The question is which of 13 crystals of 5 elements has an effective hole mass of 1.986 mₑ, within 0.080 mₑ. The effective hole mass is calculated with mBJ in VASP 6.6.1, one candidate at a time. All structures were first relaxed with r2SCAN, and the properties were then calculated on those geometries. Earlier calculations give the band gap of each candidate, as listed in the table below.

| candidate | structure | band gap (eV) |
|---|---|---|
| Mg2GeSnAs2P2 | C2 | 1.907 |
| Mg4Ga2Ag2Se3S5 | P1 | 2.967 |
| AlGaCu2Te2Se2 | C2 | 1.211 |
| KNaH2SeS | Pm | 4.647 |
| LaYTaNbO8 | P2 | 4.255 |
| Mg2GeSnAsP3 | P1 | 2.124 |
| ScAlGa2In4O12 | P1 | 3.506 |
| Mg2GeSnAs3P | P1 | 1.650 |
| LuYTaNbO8 | P2 | 4.331 |
| NaLaZrHfO6 | I-4 | 4.156 |
| ZnCdSiGeO6 | Pc | 3.956 |
| Y6Sc4GaInN12 | C2/m | 1.432 |
| Zn2Cd2TeSeS2 | Pm | 1.458 |

Among crystals of 5 elements, a larger band gap has generally gone together with a larger effective hole mass in earlier results, which helps to decide which candidate to try. The search opens with Zn2Cd2TeSeS2, for which the result is 0.454 mₑ. To bring the result up, a crystal with a larger band gap is needed, and ScAlGa2In4O12, with a band gap of 3.506 eV, gives 2.041 mₑ. This result lies within the tolerance, and the crystal is the one sought.